Finding the biaxial strain in the (010) plane at which ZrPtGe2 (Pmn2_1) reaches a target mean nearest-neighbour distance

In this protocol the biaxial strain in the (010) plane is varied until the mean nearest-neighbour distance of ZrPtGe2 (Pmn2_1), calculated with PBEsol in GPAW, matches 2.63 Å within 0.01 Å. Runs are available at 0, +1.2, +2.4 and +3.6 % and at no other setting.

At 0 %, the starting point of the search, the result is 2.59 Å.

As the current result is too low and stretching a crystal usually moves its atoms apart, the search continues on the side this indicates, with +2.4 %. That run gives 2.61 Å.

Since the previous step was in the right direction but too short, we proceed to +3.6 %, where the result is 2.63 Å.

The target of 2.63 Å is thus met within the tolerance, which concludes the search.